## Mg7Zn (P-6m2): the strain along [1-100] under uniaxial stress that gives a chosen volume per atom

At which strain along [1-100] under uniaxial stress does the volume per atom of Mg7Zn (P-6m2) come to 21.21 Å³? The tolerance is 0.01 Å³. Runs are done with PBEsol in VASP. The choice is limited to -1, -0.5, 0, +0.5 and +1 %. Runs at other settings are not possible.

Run 1, at 0 %: 21.09 Å³.

Current value: too low. Since stretching a crystal usually gives it more volume, the search moves toward +1 %. The run at +1 % gives 21.21 Å³.

This is within the tolerance. The search ends here.